### Selecting one of the crystals that contain mercury by its mean nearest-neighbour distance

A mean nearest-neighbour distance of 3.0691 Å, within 0.0200 Å, is sought among 13 crystals that contain mercury. Candidates are calculated one after another with revPBE+D3(BJ) in CP2K.

The mean atomic mass is already available for each candidate. It is shown in the table.

```
candidate,mean atomic mass (u)
Hg2SnPbO5 (P3m1),89.7
SrHg2SnO5 (P3m1),76.4
Hg5TeSe4 (I-4m2),144.6
HgZnTe2 (P-4m2),130.3
Cd2HgTe2Se (I-4m2),126.6
Hg4Te3Se (P-43m),158.0
CdHgTeSe (P3m1),129.9
LaHg2 (P6/mmm),180.0
Cd2HgSe2S (I-4m2),102.6
CdHgTeSe (Pmm2),129.9
Hg2SeS (P-4m2),128.1
Hg2GeSnO5 (P3m1),74.7
MgHgS2 (P4/mmm),72.3
```

In crystals that contain mercury, the mean atomic mass and the mean nearest-neighbour distance mostly rise together, as earlier results show. Those with a higher mean atomic mass thus tend to have a larger mean nearest-neighbour distance. This guided the search.

The search starts with HgZnTe2. The result is 2.6872 Å. The result is below the target. So the next candidate has a higher mean atomic mass: LaHg2, at 180.0 u. It gives 3.0758 Å. The crystal meets the condition. The search took two runs.